**Finding the biaxial strain in the (001) plane at which Al3InP4 (P-43m) reaches a wanted maximum zone-centre phonon frequency without LO shift**

The task is to find the biaxial strain in the (001) plane that brings the maximum zone-centre phonon frequency without LO shift of Al3InP4 (P-43m) to 418.0 cm⁻¹ within 0.4 cm⁻¹. I use PBEsol in VASP 6.6.1 for each run. I can only carry out calculations at -0.5, 0, +0.5 and +1 % and at no other setting.

The first run, at 0 %, gives 423.1 cm⁻¹.

Too high. I need a second run to see which way to move, and at +0.5 % I obtain 420.6 cm⁻¹.

I draw a straight line through the last two results. It meets the target near +1.02 %, so I run at +1 %, the closest setting, and get 418.1 cm⁻¹.

That is close enough to the target of 418.0 cm⁻¹, and I stop.